# Tuning the density of Ba2TiSnO6 (Pmm2) through the biaxial strain in the (100) plane

The target for Ba2TiSnO6 (Pmm2) is a density of 6.16 g/cm³, within 0.02 g/cm³. The setting to find is the biaxial strain in the (100) plane, and MACE-MPA-0 calculations in MACE are used for it. The available settings are -2.4, -1.2, 0, +1.2 and +2.4 %, and no others.

At +1.2 %, the result is 6.27 g/cm³. We are too high at the moment. Since stretching a crystal usually lowers its density, +2.4 % is the sensible next step. It comes out at 6.17 g/cm³. Close enough to the target of 6.16 g/cm³. The search ends after two runs.